We look for the biaxial strain in the (001) plane that brings the volume per atom of SiSn3C4 (P-43m) to 14.450 Å³, with a tolerance of 0.020 Å³. The calculations use PBEsol as implemented in VASP 6.6.1. Runs are only possible at the following settings: -0.5, 0, +0.5 and +1 %.

A first calculation at 0 % yields 14.329 Å³. So far the value is too low. Since stretching a crystal usually gives it more volume, the next run moves to the side that this points to, with +1 %, and gives 14.484 Å³. Since the results at 0 % and +1 % bracket the target, the next run is at +0.5 %, in between. It yields 14.408 Å³. No available setting works here. The neighbouring settings +0.5 % and +1 % bracket the target of 14.450 Å³, yet both miss it by more than the tolerance. The closest result comes from +1 %, at 14.484 Å³. Drawing a straight line between the two results puts the target at roughly +0.78 %.

The following table brings together each of the runs described above, kept in their original order.

```
strain (%),volume per atom (Å³)
0,14.329
1,14.484
0.5,14.408
```